Suppose an effective hole mass of 1.90 mₑ is required, within 0.05 mₑ. Which of 10 crystals of space group P2_1 provides it? We calculate candidates one at a time, using GPAW with PBE. The band gap of each candidate is known from earlier calculations and is listed in the table below.

```
candidate   band gap (eV)
SiGeS4                1.8
CoAsP                 0.4
Hf2S3O                1.3
YTaO4                 3.2
Co2SbAsS2             0.5
Pd2TeSe3              0.5
Cs2GaBSe6             1.7
ZnTl2I3Cl             3.1
Ba2Al4AsP3            1.0
ZnTl2Br4              3.5
```

For crystals of space group P2_1, a larger band gap mostly goes with a larger effective hole mass, as earlier results show. We use this to choose.

To start, we take CoAsP, which gives 0.63 mₑ. As the value falls short of the target, the next candidate should have a larger band gap. This is ZnTl2I3Cl, at 3.1 eV, which gives 1.01 mₑ. Too low, then. Next is ZnTl2Br4, whose band gap of 3.5 eV is larger, and it yields 2.42 mₑ. A straight line through the last two results puts the target at a band gap of about 3.4 eV. Of the remaining candidates, YTaO4 (3.2 eV) comes nearest and gives 1.88 mₑ. This is the crystal we were looking for, so the search ends.